In this example we want to find the strain along [010] under uniaxial stress at which the band gap of SnS (Pnma) comes to 0.792 eV, within 0.005 eV. We answer this with calculations using LDA (VWN) in FLEUR. The structures used here were not relaxed with the same method but had been relaxed beforehand with HSE06. Only -2.25, -1.5, -0.75 and 0 % are available as settings for the runs, and any answer must be chosen from among them.

Our first calculation, at 0 %, yields 0.902 eV. Since the first run sat at the edge of the available settings and its value was too high, all remaining candidates lie on one side. Of these, -1.5 % comes next, and it gives 0.822 eV. The last two runs define a straight line that crosses the target at around -2.06 %. At -2.25 %, the closest setting to that, the result is 0.793 eV. The result lies within the tolerance, which means the search is finished. Reaching 0.792 eV took three runs.